### Finding the biaxial strain in the (001) plane that gives HfO2 (P4_2/nmc) the wanted density

This entry tracks the search for the biaxial strain in the (001) plane that brings the density of HfO2 (P4_2/nmc) to 9.7 g/cm³, within 0.1 g/cm³, using PET-MAD-S 1.6 calculations in UPET 0.3.1. The available runs cover 0, +1.5, +3 and +4.5 %, and nothing in between or beyond.

A first calculation at 0 % comes out at 10.5 g/cm³. The value so far is too high. Since stretching a crystal usually lowers its density, the next setting to try is +1.5 %, which gives 10.2 g/cm³. Going by a straight line through the last two runs, the target should be at about +4.0 %. Running at the nearest setting, +4.5 %, gives 9.7 g/cm³. That counts as a match for the target, and the search ends here after three runs.